To identify, among 10 crystals of space group I-42m that contain tellurium, a crystal with a density of states near the Fermi level of 0.203 states/eV per atom to within 0.020 states/eV per atom, PBEsol calculations in the unnamed code are carried out for one candidate after another. The volume per atom of every candidate is already known from previous calculations. The values are as follows.

| candidate | volume per atom (Å³) |
|---|---|
| Cu2HgPbTe4 | 30.269 |
| AlCu2AgTe4 | 26.892 |
| ZnAu2SnTe4 | 30.906 |
| CdAu2GeTe4 | 30.927 |
| Cu3SbTe4 | 27.156 |
| Ga2InCuTe4 | 30.639 |
| CdAu2SnTe4 | 32.481 |
| Mn2GaAgTe4 | 29.820 |
| Ga2TlCuTe4 | 31.891 |
| AlNi2AgTe4 | 25.745 |

The choice is guided by earlier results for crystals of space group I-42m that contain tellurium, in which the density of states near the Fermi level is mostly lower where the volume per atom is larger. For CdAu2GeTe4, the first crystal calculated, the density of states near the Fermi level is 0.148 states/eV per atom. Being too low, the result points towards a smaller volume per atom. The choice falls on Cu2HgPbTe4 (30.269 Å³), which gives 0.296 states/eV per atom. The two most recent results, taken as lying on a straight line, indicate a volume per atom of approximately 30.682 Å³. Ga2InCuTe4, with 30.639 Å³, is closest to this and yields 0.564 states/eV per atom. The result for Ga2InCuTe4 has moved away from the target, contrary to the rule of thumb, so the volume per atom is evidently not all that matters. The search continues nonetheless. As the result exceeds the target, the next candidate should have a larger volume per atom. ZnAu2SnTe4, with 30.906 Å³, yields 0.201 states/eV per atom. This is the crystal that was sought, and the search ends after four runs.